Searching crystals that contain aluminium for a crystal with a given formation energy

The task is to find which of 12 crystals that contain aluminium has a formation energy of -2.223 eV/atom, within 0.100 eV/atom. The formation energy is calculated for one candidate at a time with SevenNet-l3i5 in SevenNet. Earlier calculations provide the mean nearest-neighbour distance for the candidates as follows.

```
candidate    structure  mean nearest-neighbour distance (Å)
AlBiO3             R3c                               1.9868
Al2Cu5Ag          Amm2                               2.5966
Mg2NbAlO6        Fm-3m                               2.0351
Sc2AlBi3         P-6m2                               3.0199
Al2GaSbAs2       I-4m2                               2.5414
AlInAsP           Pmm2                               2.4756
Al2Ga2GeO8        C2/m                               1.8640
LaScAlInO6         I-4                               2.0172
Mg5ZnAl2          Amm2                               2.9673
Al3InSb2As2       Pmm2                               2.5968
Sc3AlCd2O8        R-3m                               2.0550
AlRuBi2O6         C2/m                               1.9835
```

In crystals that contain aluminium, the formation energy is mostly higher when the mean nearest-neighbour distance is larger, as earlier results show. The search uses this trend to pick candidates. For AlBiO3, the first candidate, the result is -2.088 eV/atom. To lower the result, the search moves to a smaller mean nearest-neighbour distance, choosing AlRuBi2O6 (1.9835 Å). Its result is -1.380 eV/atom. Against expectation, AlRuBi2O6 moves the result away from the target. Since mean nearest-neighbour distance does not account for everything, the search proceeds. To lower the result, the search moves to a smaller mean nearest-neighbour distance, choosing Al2Ga2GeO8 (1.8640 Å). Its result is -2.259 eV/atom. That is within the tolerance, which ends the search with this crystal.